## Selecting among films that contain hydrogen by electron affinity

Using PBEsol in GPAW, we calculate the electron affinity of 10 films that contain hydrogen one by one until a value of 2.40 eV, within 0.10 eV, is found. For each candidate, the band gap from earlier calculations is given below.

| candidate | crystal structure | film | band gap (eV) |
|---|---|---|---|
| K2PtH4(100) | I4/mmm | 11.3 Å | 2.5 |
| Mg2OsH6(111) | Fm-3m | 15.3 Å | 3.2 |
| Ba2PtH6(110) | Cmce | 5.4 Å | 2.0 |
| BaAlSiH(11-20) | P3m1 | 10.8 Å | 0.4 |
| Si3H(111) | – | 9 Å, H-capped, H at the surface | 1.0 |
| CaH2(110) | fluorite | 17.1 Å | 0.2 |
| YHSe(11-20) | P-6m2 | 7.6 Å | 1.7 |
| K2MgH2F2(001) | I4/mmm | 13.3 Å | 3.6 |
| Si3GeH(010) | – | 13 Å, H-capped, H at the surface | 0.5 |
| SrH2(001) | Pnma | 7.2 Å | 2.9 |

Earlier results for films that contain hydrogen show that those with a larger band gap mostly have a smaller electron affinity. This guides the choice of candidates.

The calculation begins with K2MgH2F2(001) and yields 0.70 eV. The value is too low. We therefore turn to YHSe(11-20), whose band gap is smaller at 1.7 eV, and obtain 3.28 eV. A straight line through the last two results puts the target at a band gap of about 2.3 eV. Of the remaining candidates, K2PtH4(100) comes nearest (2.5 eV), and it gives 2.40 eV. This matches the target of 2.40 eV, so the search ends with this crystal.